Which of 9 selenium-doped crystals has a substitution energy of 2.2 eV, within 0.1 eV? The substitution energy is calculated with PBEsol in the unnamed code for one candidate at a time. Earlier calculations provide the change in volume per atom for every candidate, as collected in the following table.

```
candidate  crystal structure                      defect  change in volume (%)
ZnSnP2                 I-42d  Se-doped, cell of 40 atoms                   0.0
BaZn2P2               I4/mmm  Se-doped, cell of 25 atoms                   1.0
Ag3AsS4               Pmn2_1  Se-doped, cell of 32 atoms                   0.8
InSb                    Cmcm  Se-doped, cell of 24 atoms                  -0.3
ZnWO4                   P2/c  Se-doped, cell of 24 atoms                  29.1
CuCSN                    R3m  Se-doped, cell of 32 atoms                   1.8
SrBi2O6                P-31m  Se-doped, cell of 27 atoms                   4.5
CdSiAs2                I-42d  Se-doped, cell of 32 atoms                   0.8
Hf5Te4                  I4/m  Se-doped, cell of 27 atoms                  -1.0
```

Since earlier results for selenium-doped crystals show a larger change in volume per atom mostly going with a higher substitution energy, the candidates are chosen accordingly.

To begin with, Se-doped BaZn2P2 is calculated and yields -0.4 eV.

Too low a result calls for a larger change in volume per atom, and Se-doped SrBi2O6, with 4.5 %, gives 2.2 eV.

The crystal thus meets the target within the tolerance, and the search ended.